Our goal here is a surface energy of 1.631 J/m² for HfSiC2 (R3m), within 0.020 J/m². We vary the thickness of a film with (11-20) faces and calculate each setting with r2SCAN in VASP. The runs are limited to 4.9, 6.6, 8.2 and 9.8 Å, and nothing in between.

The first run, at 4.9 Å, gives 1.941 J/m².

Starting at an end of the range, we get a value that is too high. That leaves one direction to search in. 8.2 Å comes next and gives 1.641 J/m². That falls inside the tolerance around the target, and we are done after two runs.